I looked for a net spin moment per atom of 3.43 μB, within 0.10 μB, among 11 crystals that contain tellurium. Each candidate was calculated in turn, using r2SCAN in VASP 6.6.1.

These are the mean nearest-neighbour distances from earlier calculations, one per candidate.

| candidate | mean nearest-neighbour distance (Å) |
|---|---|
| V4GaTe8 (F-43m) | 2.6620 |
| NdTe (rock salt) | 3.2170 |
| Fe2TeO6 (P4_2/mnm) | 1.9423 |
| Gd2TeO2 (I4/mmm) | 2.5142 |
| VTeO4 (P2_1/c) | 1.8435 |
| MnTe (zinc blende) | 2.7626 |
| MnCu2GeTe4 (I-42m) | 2.5970 |
| MnGeSb2TeSe4 (Cm) | 2.6261 |
| EuTe (rock salt) | 3.2692 |
| CuPb2TeO6 (I4/m) | 2.0863 |
| Sr2CuTeO6 (I4/m) | 2.0722 |

For crystals that contain tellurium, earlier results show a clear trend. A larger mean nearest-neighbour distance usually means a larger net spin moment per atom. So I picked candidates with that in mind. First up was Fe2TeO6. The result was 1.11 μB. The result was below the target. So I went to a larger mean nearest-neighbour distance and chose MnTe (2.7626 Å). That gave 2.50 μB. Too low. Next was NdTe, with a larger mean nearest-neighbour distance of 3.2170 Å. The result was 1.84 μB. NdTe went the wrong way, despite the rule of thumb. Mean nearest-neighbour distance clearly isn't the whole story. The search continued. Since the result was below the target, I moved to a larger mean nearest-neighbour distance and tried EuTe (3.2692 Å), which gave 3.50 μB. That matches 3.43 μB within the tolerance. This is the one. It took four runs.